### Young's modulus across crystals of three elements: search for a target value

Sought here is a crystal among 11 crystals of three elements with a Young's modulus of 363.90 GPa, within 10.00 GPa. Values come from PET-OMAD-S in UPET, one candidate at a time. Each candidate's volume per atom, known from earlier calculations, is shown in the table.

```
candidate  structure  volume per atom (Å³)
V3Rh12Sb       Im-3m                  13.6
AlInF6           R-3                  12.9
Li2Zn3Te4      P-43m                  26.0
HfPt3Si4          Pm                  15.7
HgPb3F8        Pm-3m                  16.3
TiV2Si6         C222                  12.9
Y4Sb3P         Pm-3m                  27.0
TaNbC2          R-3m                  11.0
Ca2PBr          R-3m                  26.1
Cu4AuSn           C2                  14.0
Ta2MoN3        P-6m2                  10.4
```

The choice is guided by earlier results for crystals of three elements: where the volume per atom is larger, the Young's modulus is mostly lower. Starting with Ta2MoN3 gives 462.23 GPa. Since the result exceeds the target, Cu4AuSn follows, with a larger volume per atom of 14.0 Å³, and yields 90.11 GPa. Linear estimate: a volume per atom near 11.4 Å³. The closest remaining candidate is TaNbC2 at 11.0 Å³, which yields 369.72 GPa. With a result matching 363.90 GPa, this crystal is the one looked for. It took three runs.